## Target density of Ti (P6/mmm) by varying the pressure

Using Quantum ESPRESSO and PBE, we sought the pressure at which the density of Ti (P6/mmm) comes to 4.795 g/cm³, with a tolerance of 0.020 g/cm³. The possible settings are 0, 2, 4 and 8 GPa, and no others.

First result: 4.635 g/cm³, at 0 GPa. 2 GPa is run next, because the value is too low and pressure raises the density. It gives 4.716 g/cm³. A linear estimate from the last two runs puts the target at about 4.0 GPa, so we run the closest setting, 4 GPa, and get 4.794 g/cm³. The target, 4.795 g/cm³, is met within tolerance, and the search ends.